**Selection from crystals of space group R3m by volume per atom**

The search covers 13 crystals of space group R3m, with a target volume per atom of 12.55 Å³ and a tolerance of 0.70 Å³. Calculations are made with PET-OMAD-S in UPET 0.3.1, one candidate at a time.

For each candidate, the known mean atomic mass is given in the following table.

```
candidate    mean atomic mass (u)
Al4GaAs4P                      51
Hg4Te3Se                      158
In8Sb3As4P                    101
AgPtIr3                       176
TiCdBi2                       145
Y2ScInN4                       49
AlBAsN                         32
Ga3InSb3P                      90
Ga4In3As5N2                    73
MgHg4S5                        99
Al2B2Sb3As                     64
AuSbTe2                       143
AlGa2InSb4                     96
```

For crystals of space group R3m, earlier calculations indicate that the volume per atom is mostly larger where the mean atomic mass is higher. Candidates are selected with this in mind. A volume per atom of 22.34 Å³ is obtained for Al4GaAs4P, the first candidate. The result is too high. AlBAsN, whose mean atomic mass is lower at 32 u, follows and gives 12.36 Å³. The search among the crystals ends here, since this one fulfils the condition.